The target is a formation energy of -0.3390 eV/atom ± 0.0100 eV/atom. Among 9 crystals of space group P6_3mc that contain antimony, candidates are calculated one by one using PBEsol (VASP 6.6.1). The candidates and their known mean atomic mass:

| candidate | mean atomic mass (u) |
|---|---|
| NaLi2Sb | 39.7 |
| LiMgSb | 51.0 |
| Ga3SbN2 | 59.8 |
| AlSbO4 | 35.5 |
| KZnSb | 75.4 |
| KSnSb | 93.2 |
| LiCdSb | 80.4 |
| KCdSb | 91.1 |
| KHgSb | 120.5 |

For crystals of space group P6_3mc that contain antimony, a higher formation energy is mostly found together with a higher mean atomic mass, according to earlier results. Candidates are chosen accordingly.

1. Initial candidate: KHgSb, with -0.2897 eV/atom.
2. The next candidate, KSnSb, has a lower mean atomic mass of 93.2 u, chosen because the last result was too high. Its result is -0.3268 eV/atom.
3. Assuming a straight line through the last two results, the target lies at a mean atomic mass of about 84.2 u. LiCdSb (80.4 u) is closest and yields -0.3369 eV/atom.

The crystal therefore matches the target of -0.3390 eV/atom within tolerance, after three runs.